For WMoSb2 (P-6m2), the biaxial strain in the (10-10) plane is sought at which the mean nearest-neighbour distance equals 2.754 Å within a tolerance of 0.001 Å. The calculations use PBE in VASP 6.6.1. At settings other than -0.8, 0, +0.8 and +1.6 %, no runs could be done.

Starting at 0 %, one obtains 2.744 Å. The current result is too low, and stretching a crystal usually moves its atoms apart. This fixes the side on which the next setting is chosen. At +0.8 % the calculation gives 2.749 Å. A linear estimate from the last two results places the target near +1.60 %. The run is made at +1.6 %, the closest available setting, and yields 2.754 Å. With this value the tolerance is met, and the search is complete.